You wanted to know what biaxial strain in the (001) plane brings the mean nearest-neighbour distance of MgTi2O5 (Cmcm) to 1.888 Å, give or take 0.001 Å. I ran PET-MAD-S 1.6+D3(BJ) calculations in UPET to find out. The set-up only allows runs at 0, +0.5, +1 and +1.5 %, so I can't check any intermediate values.

A first calculation at 0 % came out at 1.882 Å. So far the value had come out too low. As stretching a crystal usually moves its atoms apart, the sensible next step was +1 %, and that run gave 1.893 Å. Fitting a straight line to the last two runs points to about +0.55 %. The run at +0.5 %, as close to that as the settings allow, gave 1.888 Å. That falls within the tolerance, so no further runs were needed.